Which strain along [0001] under uniaxial stress gives InAlN2 (P3m1) a band gap of 0.98 eV, within 0.02 eV? This is determined with revPBE in SIESTA 5.4.2. The crystal structures had been relaxed with PBEsol before these calculations. The settings open to calculation are -1.5, 0, +1.5 and +3 %, and no others.

Starting at 0 % gives 0.87 eV.

This is too low, and one run does not show which way to go. A second run at -1.5 % gives 0.97 eV.

This is within the tolerance. The search is complete after two runs.